I sought the thickness of a film with (10-10) faces at which the work function of Ti (P6/mmm) reaches 3.585 eV within 0.005 eV, using PBE calculations in Quantum ESPRESSO 7.5. Calculations can be carried out only at the following settings: 6.6, 10.6, 14.5 and 18.5 Å.

My first run used 14.5 Å and gave a value of 3.490 eV.

With the result below the target and no direction yet known, I tried 10.6 Å next, which gave 3.506 eV.

The last step moved in the right direction but not far enough, so I went on to 6.6 Å, which gave 3.582 eV.

This is close enough to 3.585 eV to fall within the tolerance, so no further runs were needed.